On the share of S replaced by Se needed for a given electronic permittivity in Na3SbS4 (I-43m)

For Na3SbS4 (I-43m), the aim is an electronic permittivity of 4.560, within 0.050, and the share of S replaced by Se needed for it is sought through calculations with r2SCAN in the unnamed code. Runs could be performed at 0, 25, 50, 75 and 100 % and at no other settings.

At 100 %, the first run yields 5.276. With the first run placed at the extreme end of the range and its result too high, the search could only move in one direction. 50 % was therefore tried next, giving 4.707. Although the last step moved in the right direction, it fell short, and a run further on at 25 % gives 4.545. The result falls within the tolerance, which concluded the search.